**Tuning the transverse speed of sound of ZnO (rock salt) by pressure**

At which pressure does the transverse speed of sound of ZnO (rock salt) reach 3.392 km/s, within 0.010 km/s? Calculations with PET-OMAD-S in UPET 0.3.1 answer this. Calculations can be done at 0, 3, 6 and 12 GPa and at no other setting.

The search begins at 0 GPa, with a result of 3.202 km/s. A value that is too low at the outermost setting leaves a single direction open. The search therefore continues with 6 GPa and obtains 3.354 km/s. The last step went the right way but not far enough, so the next run is at 12 GPa, further on. It gives 3.396 km/s. This is within the tolerance, and the search ends.